Using PBE+D3(BJ) in VASP, we search for the pressure at which HfSnSe3S (P3m1) has a mean nearest-neighbour distance of 2.632 Å, to within 0.001 Å. Calculations are available only at 0, 1.5, 3 and 4.5 GPa.

The first run, at 0 GPa, gives 2.653 Å. It is known that pressure usually brings the atoms closer together. As the result was too high, the search moved to 1.5 GPa and obtained 2.642 Å.

A straight line through the last two runs reaches the target at about 2.9 GPa. The nearest available setting, 3 GPa, gives 2.632 Å. The result meets the target of 2.632 Å within the tolerance, ending the search after three runs.

The runs described above are listed below in the order in which they were made.

| pressure (GPa) | mean nearest-neighbour distance (Å) |
|---|---|
| 0 | 2.653 |
| 1.5 | 2.642 |
| 3 | 2.632 |